Using PBEsol in the unnamed plane-wave code, I look for the biaxial strain in the (0001) plane at which Si3Ge3N8 (P-6) reaches a mean nearest-neighbour distance of 1.757 Å, within 0.002 Å. Available settings: -1.2, 0, +1.2 and +2.4 %. Calculations at other settings are not possible.

Run one, at +1.2 %: 1.776 Å.

Result so far: too high. It is known that stretching a crystal usually moves its atoms apart, which points to 0 %. That run gives 1.766 Å.

Fitting a straight line to the last two runs, I expect the target near −1.1 %. The run at −1.2 %, the nearest option, gives 1.756 Å.

That is within the tolerance, so the search ends here.

All runs from this brief appear below in the order in which they were made.

| strain (%) | mean nearest-neighbour distance (Å) |
|---|---|
| 1.2 | 1.776 |
| 0 | 1.766 |
| −1.2 | 1.756 |